Sought among 12 antimony-doped crystals: a substitution energy of 1.0 eV, within 0.2 eV. Candidates are calculated one at a time with PBEsol in VASP.

Known distances to the site's neighbours of the candidates, taken from earlier calculations, are listed below.

\begin{tabular}{lrrr}
\hline
candidate & crystal structure & defect & mean distance to neighbours (Å) \\
\hline
MgCu2SiS4 & Pmn2\_1 & Sb-doped, cell of 32 atoms & 2.512 \\
Mg4ZnO5 & R-3m & Sb-doped, cell of 40 atoms & 2.264 \\
CdSnS3 & R32 & Sb-doped, cell of 40 atoms & 2.716 \\
Al5GaAs6 & Pmm2 & Sb-doped, cell of 24 atoms & 2.604 \\
LiFeP & P4/nmm & Sb-doped, cell of 24 atoms & 2.465 \\
BeSe & zinc blende & Sb-doped, cell of 54 atoms & 2.374 \\
Si6Ge & Cm & Sb-doped, cell of 28 atoms & 2.579 \\
TaAs & I4\_1md & Sb-doped, cell of 36 atoms & 2.702 \\
Mg2ZnCdS4 & R3m & Sb-doped, cell of 32 atoms & 2.635 \\
Mg3Al2O6 & R3m & Sb-doped, cell of 44 atoms & 2.199 \\
Mg2SiSnN4 & I-4 & Sb-doped, +3\% biaxial strain in the (001) plane, cell of 32 atoms & 2.035 \\
ZnCd4Te5 & R3m & Sb-doped, cell of 30 atoms & 2.691 \\
\hline
\end{tabular}

Previous results for antimony-doped crystals mostly pair a larger distance to the site's neighbours with a lower substitution energy, and candidates are chosen accordingly.

For Sb-doped BeSe, the first candidate, substitution energy is 3.5 eV. The value is above the target, so the next candidate has a larger distance to the site's neighbours. This is Sb-doped Al5GaAs6 (2.604 Å), which gives 0.7 eV. A straight line through the last two results puts the target at a distance to the site's neighbours of about 2.579 Å. Nearest among those left is Sb-doped Si6Ge (2.579 Å), giving 0.9 eV. This crystal is the one looked for, and the search ends here.